Find, among 12 crystals that contain indium, one with a density of 5.38 g/cm³ within 0.10 g/cm³. Each candidate is calculated in turn with HISS in the unnamed code. The candidates, with their known mean atomic mass:

\begin{tabular}{lr}
\hline
candidate & mean atomic mass (u) \\
\hline
Y3InO (Pm-3m) & 79.51 \\
AlInBSb3 (Imm2) & 86.32 \\
ZnInCuSe3 (Cm) & 80.11 \\
In2Au2SnSb (P-4m2) & 144.01 \\
Ti3In (Cu3Au type) & 64.61 \\
Al2GaInB2Sb6 (C2) & 82.56 \\
Al2GaIn2P5 (R3m) & 50.82 \\
InCuSe2 (R-3m) & 84.08 \\
InAgSe2 (R-3m) & 95.16 \\
Al2GaIn2Sb5 (R3m) & 96.21 \\
Al3InP4 (Pmm2) & 39.96 \\
In6SbAs4P (P3m1) & 95.11 \\
\hline
\end{tabular}

Guide: in earlier results for crystals that contain indium, the density is mostly higher where the mean atomic mass is higher.

First, In6SbAs4P. Its density comes out as 5.57 g/cm³.

The result is above the target, so we move to a lower mean atomic mass and take AlInBSb3, at 86.32 u. Result: 5.40 g/cm³.

This is the crystal sought, found after two runs.